# Picking a crystal by its effective electron mass: a look at crystals that contain gallium

Here the goal is an effective electron mass of 0.430 mₑ, to within 0.030 mₑ, and the candidates are 10 crystals that contain gallium. Using PBEsol in VASP, we calculate them one at a time. From previous calculations, the candidates have these values of band gap:

```
candidate	band gap (eV)
ScAlGa3InN6 (Cm)	1.669
Zn3GaBN4 (Cc)	0.739
Al2Ga5As6P (R3m)	0.792
LaYGa2O6 (I-42m)	3.628
AlGaAg2O4 (P-6m2)	0.996
Y2GaInN4 (Pm)	0.615
Sc2AlGaP4 (P3m1)	1.287
GaIn2BAs4 (I-4)	0.439
AlGaIn2S6 (P1)	1.446
La2GaInO6 (R-3)	3.327
```

Previous results give us a rule of thumb for crystals that contain gallium. When their band gap is larger, their effective electron mass is mostly larger too, and this guides the choice. The first candidate is Zn3GaBN4, with an effective electron mass of 0.258 mₑ. That is too low, so the next pick has a larger band gap: Sc2AlGaP4, at 1.287 eV. It gives 1.569 mₑ. Drawing a straight line through the last two points suggests a band gap of roughly 0.811 eV. The nearest remaining candidate is Al2Ga5As6P (0.792 eV), which gives 0.053 mₑ. The linear estimate from the last two results is a band gap of about 0.915 eV. That makes AlGaAg2O4, with 0.996 eV, the nearest remaining match, and it gives 0.449 mₑ. That settles it: this crystal is the one we were after.